Adjusting the biaxial strain in the (0001) plane to reach a set maximum zone-centre phonon frequency without LO shift in GaS (P6_3/mmc)

At which biaxial strain in the (0001) plane does the maximum zone-centre phonon frequency without LO shift of GaS (P6_3/mmc) come to 351.1 cm⁻¹, within 2.0 cm⁻¹? This was determined from PET-MAD-S 1.6+D3(BJ) calculations performed in UPET 0.3.1. Runs are available at -1.5, 0, +1.5 and +3 % and at no other settings.

At −1.5 %, the initial run gave a value of 374.8 cm⁻¹. An extreme setting was used for the first run, and its value exceeded the target. The remaining candidates therefore all lay to one side of it. Moving to 0 % gave 365.7 cm⁻¹. A linear estimate based on the last two runs places the target near +2.4 %. We therefore calculated at +3 %, the closest available setting, and obtained 348.0 cm⁻¹. The target is enclosed by the results at 0 % and +3 %. The intermediate setting +1.5 % was therefore calculated and returned 356.7 cm⁻¹. No setting met the tolerance. The target of 351.1 cm⁻¹ lies between the results for +1.5 % and +3 %, which are neighbouring settings, but neither result is close enough. The nearer of the two is +3 %, with 348.0 cm⁻¹, and linear interpolation between them places the target at about +2.5 %.